Using GPAW with PBEsol, I determine at which biaxial strain in the (001) plane the density of Ge6TeSe3S2 (P1) is 5.542 g/cm³, to within 0.010 g/cm³. I can run the calculations only at the following settings: -3, -2, -1 and 0 %.

I start at 0 %. The result is 5.466 g/cm³.
The last run left the value too low. Given that stretching a crystal usually lowers its density, the next setting should be -2 %. With it I get 5.611 g/cm³.
I estimate the target at about -1.0 % with a straight line through the previous two runs. Running at -1 %, the nearest setting, I obtain 5.539 g/cm³.
This is close enough to 5.542 g/cm³, so no further run is needed.